Here it is shown how one of 10 crystals that contain nickel can be found with a mean nearest-neighbour distance within 0.010 Å of 2.530 Å. Each calculation is made with SevenNet-0 in SevenNet and covers a single candidate. The mean atomic mass of each candidate is already known and is listed in the following table.

| candidate | structure | mean atomic mass (u) |
|---|---|---|
| NiSi | Pnma | 43 |
| Ni3Sn3Sb | Cm | 93 |
| FeCo2Ni | P4/mmm | 58 |
| Al6Co2NiRu3 | P-3m1 | 53 |
| NiCu5AgPt | Pmm2 | 85 |
| GaNi | CsCl type | 64 |
| Hf3CoNiSi3 | Amm2 | 92 |
| NiPt6Si | P4/mmm | 157 |
| BeFeNi2 | P4/mmm | 46 |
| CoNi2Cu | Pmm2 | 60 |

Earlier results for crystals that contain nickel show that those with a higher mean atomic mass mostly have a larger mean nearest-neighbour distance. This is used to guide the choice of the next candidate. To begin with, the mean nearest-neighbour distance of NiCu5AgPt is calculated. It is 2.558 Å. The result lies above the target. For this reason CoNi2Cu is taken next, as its mean atomic mass is lower (60 u). A value of 2.451 Å is obtained. The value is too low. The next candidate is therefore GaNi, whose mean atomic mass of 64 u is higher, and 2.524 Å is found for it. Since the result is close enough to the target, 2.530 Å, this crystal is taken as the answer.